We seek the strain along [001] under uniaxial stress for which the calculated mean nearest-neighbour distance of WMoSi3Ge (Amm2) equals 2.622 Å within 0.002 Å. All runs use PBE in the unnamed plane-wave code. The setting can take only the values -2.25, -1.5, -0.75 and 0 %, and each run uses one of these.

The search starts at −1.5 %. The result there is 2.595 Å. The current value is too low, and stretching a crystal usually moves its atoms apart. Accordingly, −0.75 % is chosen next. It gives 2.612 Å. A straight line through the last two runs reaches the target at about −0.31 %. The nearest available setting is 0 %, which gives 2.622 Å. This is within the tolerance, so the search ends.